The question is which of 12 crystals of space group Cm reaches a volume per atom of 31.0 Å³ within 0.8 Å³. Each candidate gets its own LAK calculation in VASP 6.6.1. Below are the candidates with their known mean atomic mass.

```
candidate     mean atomic mass (u)
MgGeO3                       28.99
AlGa3Sb4                     90.40
HfW2MoSi5                    86.95
Al2GaInN4                    36.82
YScIn2N4                     52.44
YAlIn2N4                     50.19
Al4GaSb4As                   73.96
ScAlN2                       24.99
Mg4Te3S                      64.01
In2SbAs                     106.58
ZrTiSnPb3O9                  68.23
AlGaIn4As2P4                 69.14
```

In earlier results for crystals of space group Cm, the mean atomic mass and the volume per atom mostly rise together, with a higher mean atomic mass usually meaning a larger volume per atom. This guides my choice. The first candidate is ScAlN2, and its volume per atom comes out as 10.1 Å³. The result is too low. Next is HfW2MoSi5, whose mean atomic mass is higher at 86.95 u, and it gives 14.8 Å³. The value falls short, so the next candidate is In2SbAs, with the higher mean atomic mass of 106.58 u. I get 33.7 Å³. The result is too high. Next is AlGa3Sb4, whose mean atomic mass is lower at 90.40 u, and it gives 30.7 Å³. I stopped here, since this crystal fits the target of 31.0 Å³.